This section follows a search for the biaxial strain in the (11-20) plane that gives Zn2SiSnO6 (R3) a density of 6.117 g/cm³, within 0.010 g/cm³, the density being calculated with r2SCAN+rVV10 in the unnamed code. It should be kept in mind that the available settings are restricted to 0, +1.2, +2.4 and +3.6 %, and no calculation can be performed between or beyond them.

Starting at 0 %, one obtains 6.378 g/cm³.

It is known that stretching a crystal usually lowers its density. With the current value too high, this fixes the side on which the search must continue, and the run with +2.4 % returned 6.198 g/cm³.

The last two runs, joined by a straight line, suggest that the target is reached at about +3.5 %. We therefore take +3.6 %, the nearest setting, and obtain 6.111 g/cm³.

With this value inside the tolerance, the search comes to an end.